We want to find the biaxial strain in the (11-20) plane at which MgPbSeS (R3m) has a band gap of 1.215 eV, allowing 0.007 eV either way. Each run is a calculation with HSE06@PBE in GPAW. The structures used here were relaxed beforehand with PBE, another method. Runs are available at -2.4, -1.6, -0.8 and 0 % and at no other settings.

Our starting point is 0 %, which gives 1.302 eV. The value from the first run, made at the end of the range, is too high. The remaining settings all lie on one side, so -0.8 % comes next. It yields 1.258 eV. A linear estimate from the last two runs points to about -1.58 %. The nearest setting available is -1.6 %, and there the result is 1.211 eV. That is within the tolerance, and no further runs are needed.